## Locating the biaxial strain in the (010) plane at which Ni2PdPtSi4 (Pm) attains a target density

We determine the biaxial strain in the (010) plane at which the density of Ni2PdPtSi4 (Pm) reaches 8.20 g/cm³ to within 0.01 g/cm³, using PET-OMat-S calculations in UPET 0.3.1. Runs are available exclusively at -3.6, -2.4, -1.2 and 0 %, and no intermediate settings were examined.

The first calculation, at 0 %, gives 8.04 g/cm³. The present value is too low. Because stretching a crystal usually lowers its density, the appropriate next setting is -2.4 %, and this yields 8.17 g/cm³. The direction of the last step was correct but its size too small. Continuing to -3.6 % gives 8.24 g/cm³. The search terminates without success. The settings -3.6 % and -2.4 %, which are neighbours in the available range, bracket 8.20 g/cm³ without either meeting the tolerance. Of these, -2.4 % comes closest, with 8.17 g/cm³, and linear interpolation suggests approximately -2.9 %.